There are 12 crystals that contain aluminium to choose from. We look for one with a shear modulus of 93 GPa, within 2 GPa. The shear modulus is calculated with PET-OMat-S in UPET 0.3.1, one candidate at a time. The table below lists the volume per atom of each candidate from earlier calculations.

```
candidate           volume per atom (Å³)
Al3GaIn2SbAs5 (Cm)                  26.5
ZnAlPS (R3m)                        20.5
Ta2AlCu (Pmmm)                      15.9
TaAl3Ni2 (P4/mmm)                   13.6
Al5CoRh4 (P4/m)                     13.2
YScAlN3 (C2/m)                      11.6
Al5Sb2P3 (R3m)                      24.3
AlMo3 (Immm)                        15.5
Al5Ni2 (C2/m)                       14.0
Al2Ga3In3As8 (Pm)                   25.8
ScAlP2 (P3m1)                       23.5
Al4As3P (P3m1)                      22.8
```

Earlier data on crystals that contain aluminium help here. In these, the shear modulus is mostly lower where the volume per atom is larger. This tells us which candidate to try. First comes Al2Ga3In3As8. The calculated shear modulus is 32 GPa. The last result is too low. We therefore try TaAl3Ni2, whose volume per atom of 13.6 Å³ is smaller. This gives 75 GPa. This is too low. So we pick a crystal with a smaller volume per atom: YScAlN3, with 11.6 Å³. It gives 96 GPa. By a straight line through the last two results, we need a volume per atom of about 11.9 Å³. Al5CoRh4 has 13.2 Å³, the nearest value left. Its result is 93 GPa. The tolerance is met. We have found the crystal we were looking for.